Selecting one of the crystals that contain selenium by its band gap

I am looking for a crystal among 9 crystals that contain selenium whose band gap is 1.052 eV, give or take 0.040 eV. Each candidate is calculated separately with PBEsol in GPAW 26.7.0.

I start from the mean atomic mass, which is available for all candidates:

| candidate | structure | mean atomic mass (u) |
|---|---|---|
| Hg4SeS3 | P3m1 | 122.2 |
| Mg2CdWSe6 | Imm2 | 81.9 |
| Cd8TeSe7 | C2/m | 98.7 |
| Ca4Sb2Se | P-6m2 | 69.0 |
| GeSeS | Cc | 61.2 |
| Ag2PSe | R-3m | 81.4 |
| Zr3HfSe8 | Pmm2 | 90.3 |
| Sc2AlGaSe6 | R3 | 66.0 |
| ZrSnPb2Se6 | Cm | 109.8 |

Earlier results for crystals that contain selenium show that those with a higher mean atomic mass mostly have a smaller band gap. This relation guides the choice among the candidates.

1. The first calculation, for GeSeS, gives a band gap of 1.764 eV.
2. Since the result is above the target, I picked a crystal with a higher mean atomic mass: Mg2CdWSe6, at 81.9 u. It gives 0.146 eV.
3. A linear estimate from the last two results points to a mean atomic mass near 70.3 u. The closest remaining crystal is Ca4Sb2Se, at 69.0 u, which gives 1.070 eV.

This crystal meets the criterion, so I stopped after three runs.